I searched for the biaxial strain in the (0001) plane at which the calculated mean nearest-neighbour distance of Nb4BPTe2 (P-3m1) equals 2.535 Å within 0.001 Å. All runs used PET-OMat-S in UPET 0.3.1. Only a fixed set of settings could be run, namely -1.5, -0.75, 0, +0.75 and +1.5 %.

I began at 0 %, which gave 2.520 Å. The last result was too low, and because stretching a crystal usually moves its atoms apart, the following run used +1.5 %. It returned 2.536 Å. This is within the tolerance, so the search ended there after two runs. An interpolation between the runs places the exact value of 2.535 Å at about +1.406 %.